**The share of Se replaced by Te at which Ge3PbSe3S (Pm) reaches the wanted lattice parameter b**

The lattice parameter b of Ge3PbSe3S (Pm) should come to 4.137 Å, within 0.004 Å. I searched for the share of Se replaced by Te that does this, using rev-vdW-DF2 in Quantum ESPRESSO. We can only run it at 0, 33.3, 66.7 and 100 %.

The first run, at 0 %, gave 3.930 Å. Since the first setting sits at the edge of the range and fell short, only one direction is open. I ran 33.3 % next. The result is 4.038 Å. A straight line through the last two runs reaches the target at about 64 %. The nearest available setting is 66.7 %. It gave 4.137 Å. This lies within the tolerance of the target. The search took three runs.